Using VASP with PBEsol, we search for the share of Si replaced by Ge that brings the distance to the site's neighbours of TiSi2 (Cmcm) to 2.785 Å within 0.005 Å. The accessible settings are restricted to 0, 5, 12.5 and 25 %.

At 25 %, the initial calculation yields 2.800 Å. The opening run at the edge of the range produced a value that is too high. With one side excluded, the search continues at 12.5 %, which yields 2.776 Å. Between the neighbouring settings 12.5 % and 25 %, the results enclose the target of 2.785 Å without either falling inside the tolerance. The best available value is 2.776 Å, obtained with 12.5 %. Interpolating linearly, the target would be reached at about 17.2 %.